The distance to the site's neighbours of Al2FeB6 (R-3m) was to be brought to 2.411 Å, within 0.002 Å, by choice of the share of Al replaced by Ge. The runs used PBE in the unnamed plane-wave code. Runs were possible only at the following settings: 0, 6.25, 12.5 and 25 %.

The search began at 0 %, which gave 2.351 Å. After the first run at an extreme setting gave a value that was too low, the search was limited to settings on one side. The result for 12.5 % was 2.417 Å.

The runs at 0 % and 12.5 % lay on either side of the target, so 6.25 % came next, with 2.411 Å. With this the target was reached within the tolerance. The search took three runs in total.